Which share of Sb replaced by P gives Al5Sb4As (Cm) the wanted lattice parameter c

The question was at which share of Sb replaced by P the lattice parameter c of Al5Sb4As (Cm) reached 16.49 Å, within 0.08 Å. We answered it with AM05 calculations in VASP. The answer had to come from runs at 0, 37.5, 62.5, 75 and 100 %. Those were the only settings allowed.

The first run was at 100 %. It gave 16.07 Å. The first run had used the setting at one end of the range. Its result was too low. Only settings on one side were left. The next was 62.5 %. It gave 16.66 Å. A straight line through the last two runs reached the target at about 73 %. The nearest available setting was 75 %. It gave 16.47 Å. The target was 16.49 Å, and this result fell within the tolerance. The search ended.